Which of 10 crystals that contain antimony has a band gap of 1.15 eV, within 0.05 eV? Candidates are calculated one at a time, using PBEsol in CP2K. The table below gives the known mean atomic mass of each candidate.

```
candidate    structure  mean atomic mass (u)
LuPd2Sb        Heusler                   127
GaIn2SbAs2        P3m1                    95
Sr2NbSbO6         I4/m                    49
GaInSb2             P1                   107
Al3Ga2InSb6         Cm                    89
AuSbO2            P3m1                    88
Sn2Sb2O7         Fd-3m                    54
ZrPbSbN           P3m1                   109
Al3InSbAsP2       Pmm2                    57
AlIn3SbAsP2       Pmm2                    79
```

Earlier results for crystals that contain antimony show a trend. Those with a higher mean atomic mass mostly have a smaller band gap. This guides the choice.

1. LuPd2Sb is calculated first. It gives 0.00 eV.
2. Too low. AuSbO2, with a lower mean atomic mass of 88 u, comes next. It yields 1.13 eV.

This is the crystal sought. The search ends after two runs.